A maximum zone-centre phonon frequency without LO shift of 892.81 cm⁻¹, within 20.00 cm⁻¹, is sought among 12 crystals of three elements, calculating the candidates one by one with PET-OMat-S in UPET. The following table gives, for each candidate, the mean nearest-neighbour distance obtained in earlier calculations.

```
candidate              mean nearest-neighbour distance (Å)
B3PN2 (I-4m2)                                        1.674
TaIrSi (half-Heusler)                                2.577
MgPtO2 (R-3m)                                        2.191
MgMnF4 (Cmmm)                                        2.045
Al5RhMo2 (P4/mmm)                                    2.704
ScZrPd4 (F-43m)                                      2.798
CdSn3O4 (Pm-3m)                                      2.519
Al5Co4Ru (P4/mmm)                                    2.489
HfNb2O6 (C222)                                       1.934
HfMoN2 (P-3m1)                                       2.234
Pt8Si3Ge (Pm)                                        2.426
V3CdN (Pm-3m)                                        2.177
```

For crystals of three elements, earlier results show that a larger mean nearest-neighbour distance mostly goes with a lower maximum zone-centre phonon frequency without LO shift, and this guides the choice.

The first candidate is CdSn3O4, with a maximum zone-centre phonon frequency without LO shift of 173.54 cm⁻¹. This result is too low, so a crystal with a smaller mean nearest-neighbour distance is taken next: B3PN2, with a mean nearest-neighbour distance of 1.674 Å. It gives 966.79 cm⁻¹. Since the result lies above the target, the next candidate should have a larger mean nearest-neighbour distance. The choice is HfNb2O6 (1.934 Å), giving 894.54 cm⁻¹. This crystal is therefore the one sought, found after three runs.